Among 13 crystals that contain aluminium, we looked for a crystal with an effective electron mass of 0.11 mₑ, within 0.02 mₑ. Each candidate was calculated separately with PBEsol in CP2K. Before the search began, we collected the band gap of each candidate from earlier calculations, as shown in the table.

| candidate | structure | band gap (eV) |
|---|---|---|
| ScAl2BiO6 | R3 | 2.7 |
| ScAl2GaN4 | P2/m | 1.5 |
| YScAl2N4 | Fmmm | 0.6 |
| ScAlGa2O6 | Cm | 3.0 |
| Sc2AlGaSe6 | R3 | 0.7 |
| Al2Ga3InP6 | Cm | 1.2 |
| AlGa3In6P10 | C2 | 0.9 |
| AlGa2BN4 | Cm | 2.7 |
| Al2InN3 | I-4m2 | 1.7 |
| AlGaIn2N4 | Cm | 0.5 |
| Al2GaInSbAs3 | Amm2 | 0.3 |
| Al3GaO6 | Cm | 3.6 |
| BaAlBO3F2 | P-62c | 6.3 |

Earlier results for crystals that contain aluminium showed that those with a larger band gap mostly had a larger effective electron mass, and this guided the choice of candidates.

First, AlGa3In6P10 was calculated, giving an effective electron mass of 0.07 mₑ. Since the value was too low, the next candidate had a larger band gap. This was Al2Ga3InP6, with a band gap of 1.2 eV, and it gave 0.12 mₑ. This was the crystal in question, found after two runs.